# HfRu (CsCl type): finding the biaxial strain in the (110) plane that gives the wanted mean nearest-neighbour distance

The mean nearest-neighbour distance of HfRu (CsCl type) should come to 2.737 Å (tolerance 0.006 Å). The biaxial strain in the (110) plane is varied, and each setting is calculated with MACE-MPA-0 in MACE 0.3.16. We can set up runs at -3, -2, -1 and 0 % and at no other setting.

At 0 % the result is 2.809 Å. So far the value is too high. Known from physics: stretching a crystal usually moves its atoms apart. Next run uses −2 % and gives 2.753 Å. The last two runs, joined by a straight line, put the target near −2.6 %. Next is −3 %, the nearest available, with 2.725 Å. Neither −3 % nor −2 % comes within the tolerance, though 2.737 Å lies between their results and no setting lies between them. Nearest: −3 %, with 2.725 Å. Drawing a straight line between the results gives about −2.6 %.